# Reaching a target minimum direct gap in SnSeS (P3m1) by adjusting the number of layers

This section asks what number of layers brings the minimum direct gap of SnSeS (P3m1) to 1.36 eV. A tolerance of 0.04 eV applies, and the calculations use LDA in GPAW 26.7.0 with local orbitals. The geometries used here come from an earlier relaxation with r2SCAN+D3(BJ). Runs can be carried out at 1, 2, 3 and 5 layers, and at no other setting.

At 3 layers, the first calculation gives 1.01 eV.

The value so far falls short of the target. To find the direction, a second run is made at 2 layers, which gives 1.17 eV.

The value moved toward the target but did not reach it. A run further along, at 1 layer, gives 1.36 eV.

This meets the target of 1.36 eV within the tolerance. Three runs were needed in total.